# Matching a target mean nearest-neighbour distance within crystals of three elements

Among 9 crystals of three elements, one with a mean nearest-neighbour distance of 2.5991 Å is sought. The tolerance is 0.0500 Å. Calculations use PBE+D3 in CP2K 2026.2 and cover one candidate per run.

The mean atomic mass is available for all candidates. The table shows it.

```
candidate  structure  mean atomic mass (u)
CdPbS2          R-3m                  95.9
Al2SbAs         P3m1                  62.7
GaIn2P3         Imm2                  65.4
Cs3HI2        P4/mmm                 108.9
CaMgO2        P4/mmm                  24.1
Lu2BiSb         R-3m                 170.2
Li7Cu2N3        R-3m                  18.1
AlGaO3           R3c                  28.9
Cu4HN          P-43m                  44.9
```

The choice of candidates relies on earlier results for crystals of three elements. There, the mean nearest-neighbour distance mostly rises with the mean atomic mass. Those with a higher mean atomic mass mostly have a larger mean nearest-neighbour distance.

The first calculation is for GaIn2P3. The result is 2.4397 Å.

The value lies below the target. So the next candidate should have a higher mean atomic mass. Cs3HI2 is chosen, at 108.9 u. Its result is 3.5431 Å.

The value lies above the target. So the next candidate should have a lower mean atomic mass. CdPbS2 is chosen, at 95.9 u. Its result is 2.8149 Å.

Outcome: no crystal found. Range expected for the mean atomic mass: 65.4 u to 95.9 u. This range follows from the results so far and the search rule. No untried candidate lies within it. Closest result: 2.4397 Å, obtained for GaIn2P3. Runs made in total: three runs.